This search looks for the number of layers that brings the band gap of Ga2TeSe (P6_3mc) to 0.52 eV, with a tolerance of 0.04 eV, using LDA calculations run in VASP. Before these calculations, all structures were relaxed with r2SCAN+D3(BJ). Only the settings 1, 2, 3 and 4 layers were available for the runs.

At 2 layers, the starting point, the result is 0.82 eV. The value is above the target. Since one run alone does not indicate the direction, we try 1 layer, which gives 1.15 eV. Moving the other way, to 3 layers, gives 0.52 eV. The result is close enough to the target of 0.52 eV, and the search stops after three runs.